**Search over biaxial strain in the (0001) plane for a set mean nearest-neighbour distance in SiO2 (P6_222)**

We want the biaxial strain in the (0001) plane that brings the mean nearest-neighbour distance of SiO2 (P6_222) to 1.6285 Å, give or take 0.0006 Å. Calculations with PBE, run in VASP, are used to find it. The set-up allows -2, -1, 0, +1 and +2 % only, so any answer has to come from one of these.

A first calculation at 0 % comes out at 1.6229 Å. Because stretching a crystal usually moves its atoms apart, and the current value is too low, +1 % is the setting to try next. It gives 1.6258 Å. A straight line through the last two runs reaches the target at about +1.9 %. The nearest setting available is +2 %, which gives 1.6289 Å. That is near enough to 1.6285 Å. Search finished after three runs.